## Picking a crystal by its mean nearest-neighbour distance from crystals of four elements

We look for a mean nearest-neighbour distance of 2.4412 Å, within 0.0400 Å, among 15 crystals of four elements, calculating one candidate at a time with PBEsol in VASP.

We already have the mean atomic mass for all of them, as listed below.

| candidate | mean atomic mass (u) |
|---|---|
| ScAlCu2O4 (P-6m2) | 33 |
| Mg3HgSe2S2 (Pmm2) | 62 |
| Al3Mo3Si2Ge (C2) | 55 |
| InBAsP (Pm) | 58 |
| MnFeNi9Pt (P3m1) | 70 |
| Hf3TiNi4Si4 (P-43m) | 78 |
| Sc2GaInO6 (P-3m1) | 37 |
| V4Co4SiGe3 (P-43m) | 57 |
| LiLaW2O8 (I-4) | 53 |
| NaTlH2O2 (Pm) | 44 |
| Mg4TeSe2S (P2/m) | 52 |
| AlGaAu6H12 (R-3m) | 65 |
| Ca3Hg3As2P (P-62m) | 100 |
| La4Te2SO3 (C222) | 89 |
| MgTi2NiO6 (R3) | 27 |

Earlier results for crystals of four elements show that those with a higher mean atomic mass mostly have a larger mean nearest-neighbour distance. We use this to guide the choice.

We start with InBAsP. Its mean nearest-neighbour distance comes out as 2.1917 Å.

Too low. We pick a crystal with a higher mean atomic mass, MnFeNi9Pt (70 u), and get 2.4637 Å.

This is the crystal we were looking for.